It was to be found which of 10 crystals that contain lithium reaches a minimum direct gap of 3.12 eV, within 0.20 eV. For this, the candidates were calculated one at a time with HSE06, using VASP. For each candidate the mean nearest-neighbour distance was known beforehand from earlier calculations, as shown in the following table.

| candidate | mean nearest-neighbour distance (Å) |
|---|---|
| Li3TaO4 (I-43m) | 1.97 |
| Li3NbO4 (I-43m) | 1.97 |
| LiInCd2Se4 (I-42m) | 2.59 |
| RbLiS (P4/nmm) | 2.80 |
| Li8SiSnO8 (Amm2) | 1.84 |
| LiAsSe2 (R3m) | 2.70 |
| Li6Br3N (P-3m1) | 2.34 |
| Li8GeSnO8 (Amm2) | 1.88 |
| Li4NF (R-3m) | 1.99 |
| Li3PO4 (I-42m) | 1.70 |

Earlier results for crystals that contain lithium show that those with a larger mean nearest-neighbour distance mostly have a smaller minimum direct gap, and this was used to guide the choice of candidates.

For Li3TaO4, the first candidate, the minimum direct gap came out as 6.08 eV. The result exceeded the target, and LiInCd2Se4, whose mean nearest-neighbour distance was 2.59 Å, was chosen for its larger mean nearest-neighbour distance. It gave 2.10 eV. The last two results, joined by a straight line, reach the target at a mean nearest-neighbour distance of about 2.43 Å. The candidate nearest to this, Li6Br3N (2.34 Å), gave 3.11 eV. The tolerance is met, so this is the crystal that was being looked for.